At which biaxial strain in the (10-10) plane does the volume per atom of AlGa3SbP3 (P3m1) reach 22.89 Å³, within 0.09 Å³? Calculations with GFN1-xTB in tblite are used to answer this. Calculations are available at -3, -1.5, 0, +1.5 and +3 % and at no other settings.

Starting at 0 % gives a value of 23.36 Å³. So far the result is too high. It is known that stretching a crystal usually gives it more volume, and this points the search toward -1.5 %. The value there is 22.94 Å³. With this result inside the tolerance, the search stops here, having taken two runs.